The aim is to find, among 10 films with (11-20) faces, one whose electron affinity comes to 3.34 eV, within 0.03 eV. I ran RPBE in SIESTA 5.4.2 for one candidate at a time. All structures come from an earlier relaxation with PBEsol, and I used them as they were. The table below lists the band gap of each candidate, taken from earlier calculations.

| candidate | crystal structure | film | band gap (eV) |
|---|---|---|---|
| ZnHg4Se5(11-20) | R3m | 4.3 Å | 1.799 |
| Ga4InSb5(11-20) | R3m | 8.8 Å | 0.738 |
| AlIn2AsP2(11-20) | P3m1 | 8.2 Å | 1.352 |
| ScGaInN3(11-20) | P3m1 | 9.5 Å | 0.196 |
| Cd3Se2S(11-20) | P-3m1 | 7.9 Å | 0.791 |
| CdHgTeSe(11-20) | R3m | 8.9 Å | 1.166 |
| Al5AsP2N2(11-20) | R3m | 3.6 Å | 1.840 |
| ZnSiN2(11-20) | R-3m | 5.6 Å | 1.447 |
| LiGaTe2(11-20) | R3m | 4.3 Å | 2.350 |
| GaInN2(11-20) | P3m1 | 8.4 Å | 0.892 |

The choice of candidates follows earlier results for films with (11-20) faces: there, those whose band gap is larger mostly have an electron affinity that is smaller. First I calculated GaInN2(11-20) and got 4.18 eV. To bring the value down, I turned to a crystal with a larger band gap. That was Al5AsP2N2(11-20), at 1.840 eV, which gave 3.41 eV. Since the result was too high, the next candidate needed a larger band gap. I chose LiGaTe2(11-20), with 2.350 eV, and got 3.32 eV. The value is close enough to 3.34 eV, so this crystal is the one I wanted, found after three runs.